Calculations with VASP 6.6.1 at the r2SCAN level were used to find the biaxial strain in the (0001) plane for which the density of states near the Fermi level of NbWSiC (R3m) lies within 0.005 states/eV per atom of 0.676 states/eV per atom. I could run the calculations only at the following settings: 0, +1.2, +2.4 and +3.6 %.

A first run at 0 % resulted in 0.744 states/eV per atom.

Since the first result, taken at the outermost setting, was too high, only one direction was left to explore. The next run used +1.2 % and returned 0.710 states/eV per atom.

According to a linear estimate, the target lies at about +2.4 %. The run at +2.4 %, as close to this as the settings allow, gave 0.674 states/eV per atom.

The result meets the target of 0.676 states/eV per atom within the tolerance, which ended the search after three runs.